Aim: find the thickness of a film with (11-20) faces at which ZnCdSe2 (R3m) has a band gap of 2.1 eV, within 0.1 eV. Method: PBE, run in VASP 6.6.1. Calculations are limited to 4.2, 8.4, 12.6 and 16.8 Å.

Starting at 8.4 Å, the value comes out at 1.5 eV. This falls short, but a single run gives no direction. A second run, at 16.8 Å, gives 1.2 eV. The last step went the wrong way. Next is 4.2 Å, on the other side, which gives 2.1 eV. 4.2 Å is the answer, with 2.1 eV. In total the search used three runs.